### Choice of strain along [111] under uniaxial stress for a target volume per atom in CaSn3 (Cu3Au type)

I ask at which strain along [111] under uniaxial stress the volume per atom of CaSn3 (Cu3Au type) reaches 26.519 Å³, within 0.040 Å³, and answer it with vdW-DF-cx calculations in SIESTA. Only the settings -2.4, -1.2, 0, +1.2 and +2.4 % are open to calculation.

The run at 0 % comes first and gives 26.698 Å³. Because stretching a crystal usually gives it more volume, a value that is too high tells me which side to search. I choose -2.4 % and obtain 26.339 Å³. A linear estimate from the last two runs puts the target near -1.2 %. I run at -1.2 %, the closest available setting, and get 26.507 Å³. With this value inside the tolerance, the search is complete after three runs.